Finding the biaxial strain in the (11-20) plane that gives B2PN (P3m1) the wanted minimum optical phonon frequency

I looked for the biaxial strain in the (11-20) plane at which B2PN (P3m1) has a minimum optical phonon frequency of 282.00 cm⁻¹, allowing 0.60 cm⁻¹ either way, using LDA in CP2K 2026.2. Runs are possible only at the following settings: -1, 0, +1 and +2 %.

I began at 0 %, which gave 278.33 cm⁻¹. Since the value was too low and the direction was not yet known, I made a second run at +1 %, obtaining 282.07 cm⁻¹.

With this result the target is met within the tolerance, after two runs. Between the runs, exactly 282.00 cm⁻¹ would lie at about +0.98 %, by interpolation.